Which of 16 crystals that contain tellurium has a density of 6.932 g/cm³, within 0.200 g/cm³? The density is calculated with SevenNet-l3i5 in SevenNet 0.13.0, one candidate at a time.

The table below gives the known mean atomic mass of each candidate.

```
candidate,structure,mean atomic mass (u)
MgTe,P6_3mc,76.0
TeSe3,Im-3m,91.1
MoTeO6,I4/m,39.9
Zn3HgTeS3,Cm,77.6
LuTe2,P4/nmm,143.4
MgZnTe2,P3m1,86.2
NaMn2InTe4,I-42m,94.8
Cd3Te2Se,P-3m1,111.9
SnTe,rock salt,123.2
Zn3CdTe4,P3m1,102.4
AgTe2Se,I4/mmm,110.5
ZnCuTe2,Pmc2_1,96.0
Y2TeO2,I4/mmm,67.5
MgZn2Te3,I-4m2,89.6
MnPtTe2,P-3m1,126.3
GaAuTe2,I4_1/amd,130.5
```

Earlier results for crystals that contain tellurium show that those with a higher mean atomic mass mostly have a higher density. This guides the choice of candidate.

1. Zn3CdTe4 is calculated first. It gives 5.429 g/cm³.
2. The result is too low. We turn to a higher mean atomic mass and choose MnPtTe2 (126.3 u). It yields 9.312 g/cm³.
3. A linear estimate from the last two results points to a mean atomic mass near 111.7 u. The closest remaining candidate is Cd3Te2Se (111.9 u). Its result is 6.868 g/cm³.

This crystal meets the target of 6.932 g/cm³. No more candidates need testing.